Among 8 point defects in crystals that contain arsenic, we look for one that reaches a change in volume per atom of 1.239 %, within 0.100 %, calculating each candidate with PBEsol in GPAW 26.7.0. Earlier calculations provide the following values of the distance to the site's neighbours for the candidates.

| candidate | crystal structure | defect | mean distance to neighbours (Å) |
|---|---|---|---|
| Al2Ga4SbAs5 | P3m1 | 25% Be | 2.348 |
| In4AsP3 | I-42m | Te-doped, cell of 32 atoms | 2.848 |
| VZn2BAs4 | I-4 | Si-doped, cell of 32 atoms | 2.355 |
| LiAsSe2 | C2/m | Sn-doped, cell of 32 atoms | 2.705 |
| TaWAs2 | Pmm2 | 12.5% Nb | 2.582 |
| Al2Ga2SbAs3 | Pmm2 | Se-doped, cell of 32 atoms | 2.571 |
| Ga4In2SbAs5 | Cm | 25% Mg | 2.571 |
| AlInAs2 | P-4m2 | Se-doped, cell of 32 atoms | 2.644 |

The choice follows a trend from earlier results for point defects in crystals that contain arsenic: those with a larger distance to the site's neighbours mostly have a larger change in volume per atom.

Starting with TaWAs2 with 12.5% Nb, we find a change in volume per atom of -0.010 %.

The result lies below the target. We therefore turn to Sn-doped LiAsSe2, whose distance to the site's neighbours of 2.705 Å is larger, and obtain 1.213 %.

With this result, the search has found the crystal it needs.